The target is a surface energy of 1.371 J/m² for Si2C (C2/m), within 0.007 J/m². The corresponding thickness of a film with (010) faces is located by a sequence of PBE calculations in VASP 6.6.1. Only the settings 4.8, 6.5, 8.1 and 9.7 Å are accessible to the calculations.

At 4.8 Å, the first calculation yields 1.443 J/m². The search began at an extreme of the available settings. The value obtained there was too high, which leaves only settings on one side. Of these, 6.5 Å is taken next and gives 1.406 J/m².

The change was in the right direction but insufficient, so the next run is made further on, at 8.1 Å. It yields 1.370 J/m². The result is within the tolerance, so the search is complete after three runs.